**Tuning the lattice parameter c of Cs4WSeO6 (P3) by share of Cs replaced by Rb**

I sought the share of Cs replaced by Rb at which the lattice parameter c of Cs4WSeO6 (P3) comes to 7.4081 Å with a tolerance of 0.0200 Å, running LDA calculations in VASP at several settings. The available data are limited to the settings 0, 25, 50, 75 and 100 %.

A first calculation at 50 % yields 7.6106 Å.

That is too high, but from one point alone I cannot tell which direction lowers it. I therefore tried 25 % and obtained 7.6825 Å.

That step moved the value away from the target. The next run was therefore on the other side, at 100 %, and gives 7.4032 Å.

The result falls within the tolerance, and three runs were enough to reach it.